The question here is at which share of Cd replaced by Hg the volume per atom of CdSe (wurtzite) reaches 29.028 Å³, within 0.020 Å³. It is answered with HSE06 calculations in VASP. For this question the available runs cover 0, 16.7, 66.7 and 83.3 % only.

The search begins at 83.3 %, where the result is 29.448 Å³. Too high at the extreme setting, so the next run moves inward. At 16.7 % the result is 29.134 Å³. Since the target has not yet been reached, the search continues in the same direction to 0 %, where the result is 29.035 Å³. With this the result falls inside the tolerance, so no further runs are needed.